The aim is to find the biaxial strain in the (010) plane that brings the strain normal to the plane of TiTaNb2O8 (Pm) to 1.58 % with a tolerance of 0.10 %. Calculations are carried out at the r2SCAN level in VASP 6.6.1. Runs are available exclusively at -1.6, -0.8, +0.8 and +1.6 %, and no intermediate settings were examined.

A first run is performed at −0.8 % and gives 0.74 %.

The present value is too low. Because a crystal that is stretched in a plane usually gets thinner across it, the appropriate next setting is −1.6 %, and this yields 1.58 %.

This value meets the target within the tolerance, and no further calculations are required.